At which biaxial strain in the (11-20) plane does the band gap of LaLuAl2O6 (P-3m1) come to 3.308 eV, within 0.004 eV? This is answered by PBE calculations carried out in CP2K. The crystal structures were relaxed with r2SCAN before these calculations. Calculations can be carried out only at 0, +0.75, +1.5 and +2.25 %.

The calculation at +2.25 % yields 3.274 eV. A result below the target was obtained at the very first setting, which lay at one end of the range. Only one direction was therefore left open, and +0.75 % was run next, giving 3.333 eV. Linear estimation from the last two runs gives about +1.39 %. The run is made at +1.5 %, the closest available, with the result 3.307 eV. With this, 3.308 eV is matched within the tolerance after three runs, and the search is closed.

The runs are summarised in the following table, in order of execution.

```
strain (%)  band gap (eV)
2.25                3.274
0.75                3.333
1.5                 3.307
```